The question here is at which biaxial strain in the (100) plane the density of AlCu (C2/m) reaches 5.51 g/cm³, within 0.02 g/cm³. Calculations with PBE in VASP 6.6.1 are used to answer it. Calculations are available only at the following settings: -2.4, -1.2, 0, +1.2 and +2.4 %.

Starting at 0 %, the result is 5.32 g/cm³. The value so far is too low. Since stretching a crystal usually lowers its density, the next setting to try is -1.2 %, which gives 5.41 g/cm³. A linear estimate from the last two points puts the target near -2.5 %, so we run at -2.4 %, the closest setting, and obtain 5.50 g/cm³. This is within the tolerance, so the search ends here after three runs.